The question is at which biaxial strain in the (001) plane the volume per atom of TaNbO5 (P2_1/m) reaches 14.02 Å³, within 0.02 Å³. Calculations with PET-MAD-S 1.6 in UPET 0.3.1 answer it. Each run must use one of the settings -0.8, 0, +0.8 and +1.6 %.

A first calculation at 0 % yields 13.88 Å³. The result up to now is too low. The relevant fact is that stretching a crystal usually gives it more volume. This points toward +0.8 %. At +0.8 % the value is 14.01 Å³. The result matches the target of 14.02 Å³ within the tolerance. The search stops after two runs.